To identify which of 13 crystals of three elements reaches a band gap on the k-point mesh of 3.32 eV within 0.10 eV, the band gap on the k-point mesh is calculated candidate by candidate with PBE+U as implemented in VASP 6.6.1. A gap below 0.1 eV counts as zero. As a starting point, the formation energy of each candidate, as determined in earlier calculations, is shown below.

```
candidate   structure  formation energy (eV/atom)
CrIn2O3          Pnma                      -1.697
Sr2Fe7F18         P-1                      -2.922
SrEu4Br10        R-3m                      -2.451
Eu5Ga2B8       P4/mbm                      -0.281
Sr3MnO5        I4/mcm                      -2.684
SrV7O12           R-3                      -2.530
Cr2Te2O9         Fdd2                      -1.583
Sr4Co2O7         Cmce                      -2.451
Eu5Al2Ru3       I2_13                      -0.009
Gd14Pb3P12         R3                      -1.004
Ti2Co2O7         Fdd2                      -2.401
ScNiO3           Pnma                      -2.237
Gd5Ge2B8       P4/mbm                      -0.634
```

Earlier results for crystals of three elements show that those with a higher formation energy mostly have a smaller band gap on the k-point mesh. This trend was used to guide the choice of candidates.

For SrEu4Br10, the first crystal calculated, the band gap on the k-point mesh comes out as 3.08 eV.

To raise the result, a crystal with a lower formation energy is selected: Sr3MnO5 (-2.684 eV/atom). Its calculation yields 1.21 eV.

Contrary to expectation, the calculation of Sr3MnO5 moves the result away from the target. The formation energy is thus not all that counts, and the search is continued. To raise the result, a crystal with a lower formation energy is selected: Sr2Fe7F18 (-2.922 eV/atom). Its calculation yields 3.26 eV.

This crystal is therefore the one that was sought, and the search was concluded after three runs.